At which strain along [0001] under uniaxial stress does the effective hole mass of BaAlGeH (P3m1) reach 1.03 mₑ, within 0.02 mₑ? TASK calculations in GPAW answer this. Structures were relaxed beforehand with PBEsol. Only 0, +0.5, +1 and +1.5 % are available as settings for the runs.

At 0 %, the first result is 1.30 mₑ.

Since the first run, at an extreme setting, came out too high, the search can only move in one direction. +1 % is next and yields 0.95 mₑ.

With the target bracketed by 0 % and +1 %, the next setting is +0.5 %, which gives 1.04 mₑ.

That meets the target 1.03 mₑ within the tolerance. Search complete after three runs.

Interpolation between runs puts the exact value of 1.03 mₑ at about +0.556 %.